We want the thickness of a film with (110) faces that brings the mean nearest-neighbour distance of AlAs (zinc blende) to 2.4044 Å. A deviation of up to 0.0020 Å is accepted. The runs use PET-OMAD-S, in UPET. We can only run the calculations at 4, 8, 12.1 and 16.1 Å.

The first run is at 8 Å. It gives 2.4379 Å. The value is above the target. To find out which way to move, we add a run at 12.1 Å. This gives 2.4423 Å. The last step was in the wrong direction. We try 4 Å instead, on the other side, which gives 2.4056 Å. This is within the tolerance, so the search ends.